At what thickness of a film with (100) faces does the surface energy of IrSbS (Pmn2_1) reach 1.567 J/m², within 0.004 J/m²? To be settled by PET-MAD-S 1.6 calculations in UPET. Only 3.8, 5.8, 7.7 and 9.6 Å can be run, and nothing else is available.

Run 1, at 9.6 Å, gives 1.575 J/m².
An end setting was used first and its value is too high. Only one side is left to search, and 7.7 Å comes next, with 1.566 J/m².
Inside the tolerance, so search finished. Total: two runs.